Screening of crystals of four elements for effective hole mass

Which of 11 crystals of four elements has an effective hole mass of 3.5 mₑ, within 0.1 mₑ? To answer this, the effective hole mass is calculated for one candidate at a time with WC in GPAW 26.7.0. Known from earlier calculations, the band gap of the candidates is as follows.

```
candidate,structure,band gap (eV)
AlB2AsP2,I-4m2,0.467
MgPbTeSe,P3m1,0.909
ScGa2InO6,P-6m2,1.614
MgZnCdS3,P3m1,1.603
Be2GeSnAs4,I-4,0.563
Zn4TeSe2S,Pm,0.669
Ba2TiPbO6,Fm-3m,1.629
AlCu2BSe4,I-4,1.345
HfZn2GeO6,R3,2.988
ScAlGa2N4,P3m1,2.442
NaGa2TlTe4,I422,0.770
```

Among crystals of four elements, a larger band gap has mostly gone with a larger effective hole mass in earlier results. The choice of candidate follows this.

First in line is ScGa2InO6. Its calculated effective hole mass is 2.6 mₑ. Too low a result leads to ScAlGa2N4, a candidate with a larger band gap (2.442 eV). The calculation gives 0.6 mₑ. Contrary to the rule of thumb, ScAlGa2N4 gives a value further from the target, which shows that the band gap is not the only factor. Further candidates are calculated. A larger band gap is needed after this low result, and HfZn2GeO6, at 2.988 eV, is calculated next, giving 3.5 mₑ. This crystal is therefore the one sought, and the search ends.